The task is to set the biaxial strain in the (0001) plane so that the band gap of GaBAs2 (R3m) is 1.649 eV, give or take 0.010 eV. We use PBE0@PBE calculations in GPAW. The structures used here come from an earlier relaxation with r2SCAN. Only the following settings are possible for the runs: 0, +0.8, +1.6 and +2.4 %.

We begin with a run at 0 %. It gives 1.696 eV. The search started at one end of the range, and the result was too high. That leaves only the settings on one side. I chose +0.8 % for the next run. The result was 1.656 eV. This is within the tolerance of the target, so the search ends.